To find the share of Re replaced by Fe at which TiRe (CsCl type) attains a mean nearest-neighbour distance of 2.5201 Å, within 0.0070 Å, we performed a series of PBEsol calculations with VASP 6.6.1. Since runs are possible only at 0, 25, 50, 75 and 100 %, the answer is restricted to these values.

The search started from 25 %, which gives a value of 2.6418 Å. With the value above the target and only one run available, we probed the dependence with a calculation at 75 %, which gives 2.5691 Å. Because the value moved towards the target but fell short, we went on to 100 %, where the calculation yields 2.5223 Å. This value lies within the tolerance, so the search was complete after three runs.